# Setting the biaxial strain in the (010) plane for a target strain normal to the plane in In4Ag5Sn (Cm)

Which biaxial strain in the (010) plane brings the strain normal to the plane of In4Ag5Sn (Cm) to 3.6 %, give or take 0.3 %? Runs with PBEsol in VASP settle it. The available runs cover -2, -1, +1 and +2 % and nothing in between.

The search opens at +1 %, where the result is -1.2 %. The value so far is too low. Since a crystal that is stretched in a plane usually gets thinner across it, the next setting to try is -1 %, which gives 1.6 %. The last two results, joined by a straight line, suggest about -2.4 %. At -2 %, the nearest setting on offer, the value is 3.5 %. This lies close enough to the target to end the search.